### Si2GeSnO8 (Pm): adjusting pressure to obtain a required density

This brief records a search for the pressure that brings the density of Si2GeSnO8 (Pm) to 5.614 g/cm³, to within 0.008 g/cm³, using MACE-MPA-0 as implemented in MACE. Calculations are available only at the following settings: 0, 2.5, 5 and 7.5 GPa.

A first calculation is made at 0 GPa, with the result 5.442 g/cm³. At this stage the result is too low. It is known that pressure raises the density. The search therefore moves to 2.5 GPa, where the value is 5.501 g/cm³. From the last two runs, a linear estimate puts the target at approximately 7.3 GPa. The nearest setting that can be used is 7.5 GPa, which gives 5.612 g/cm³. The target is thereby reached within the tolerance, which ends the search after a total of three runs.